Which of 10 crystals that contain sulfur comes to a minimum direct gap of 5.00 eV, within 0.10 eV, was determined through successive HSE06@PBE calculations in GPAW 26.7.0, one candidate per run. Before the calculations, the structures were relaxed with r2SCAN. The mean atomic mass of each candidate is already known and is listed in the following table.

```
candidate  structure  mean atomic mass (u)
Ag3SBr            R3                    87
CdHgS2        Pca2_1                    94
K5NaS3         P-62m                    35
YTlS2           R-3m                    89
GeSnSeS3          P1                    61
BeS         P4_2/mnm                    21
Rb2TaAgS4       Fddd                    73
Pb3Se2S        P-3m1                   135
InPS4            I-4                    46
Mg2PbSe2S     Cmc2_1                    74
```

Earlier results for crystals that contain sulfur show that those with a higher mean atomic mass mostly have a smaller minimum direct gap, and this trend guided the choice. Starting with InPS4, the calculation gives a minimum direct gap of 3.57 eV. The value being too low, the search turns to BeS, which has a lower mean atomic mass (21 u). Its calculated value is 4.96 eV. Its result meets the target of 5.00 eV within the tolerance, which identifies it as the crystal sought.